The band gap of P2S3 (P2_1/c) as a function of share of S replaced by Se

The question taken up next concerns P2S3 (P2_1/c): which share of S replaced by Se gives it a band gap of 3.10 eV, to within 0.03 eV? It is settled by calculations with HSE06+D3 in VASP. Calculations are available at 0, 16.7, 50, 91.7 and 100 % and at no other settings.

A first calculation is made at 91.7 % and returns 2.81 eV. Too low as it stands, the result leaves open which direction to take, so a second calculation follows at 50 %. It yields 3.02 eV. Moving the same way as before, but further, the next run at 16.7 % gives 3.09 eV. Since this falls within the tolerance, the search is complete.

Each of the runs discussed so far appears in the table that follows, arranged in order of execution.

```
share replaced (%)  band gap (eV)
91.7                         2.81
50                           3.02
16.7                         3.09
```